At what pressure does the band gap of Si2GeN4 (Pm) equal 5.48 eV to within 0.01 eV? This is determined by HSE06@PBE calculations in GPAW. The atomic positions and cell shapes come from an earlier relaxation with PBEsol. The set of permitted settings is restricted to 0, 1.5, 3, 4.5 and 6 GPa.

A first calculation at 0 GPa returns 5.24 eV. An extreme setting was used first and gave a value below the target. The search is thus confined to the settings on the opposite side, of which 3 GPa is taken next. It yields 5.38 eV. A straight line through the last two runs reaches the target at about 5.1 GPa. The nearest available setting is 4.5 GPa, which gives 5.44 eV. A straight line through the two most recent runs puts the target at roughly 5.5 GPa. The next run uses 6 GPa, the closest possible setting, and yields 5.50 eV. The target 5.48 eV is bracketed by the results for the adjacent settings 4.5 GPa and 6 GPa, and neither result is within the tolerance. Of the two, 6 GPa comes closer, at 5.50 eV. Interpolating linearly, the target would be reached near 5.5 GPa.